At which pressure does the minimum direct gap of SrO (CsCl type) reach 3.253 eV, within 0.006 eV? Calculations with rSCAN in Quantum ESPRESSO 7.5 answer this. Structures were relaxed beforehand with HSE06. No setting other than 0, 5, 10, 15 and 20 GPa can be run.

At 0 GPa, the starting value is 3.381 eV. With the first run at an extreme setting and its value too high, the search can only continue to one side. 10 GPa gives 3.324 eV. From a straight line through the last two runs, the estimate is 22.5 GPa. The run at 20 GPa, nearest to it, gives 3.256 eV. The result is within tolerance, which ends the search after three runs.